Target: density of states near the Fermi level of ZrHfCu (I4mm) at 0.98 states/eV per atom ± 0.01 states/eV per atom. Variable: thickness of a film with (100) faces. Method PBE, program SIESTA. Before the runs, all structures had been relaxed with PBEsol. Runs are available only at 4.7, 6.3, 7.9 and 9.5 Å.

At 4.7 Å: 1.31 states/eV per atom.

Result of the first run is above the target. That run already sat at the limit of the range, so the search can only move one way. 7.9 Å gives 0.98 states/eV per atom. This is within the tolerance around the target of 0.98 states/eV per atom, so the search ends here after two runs.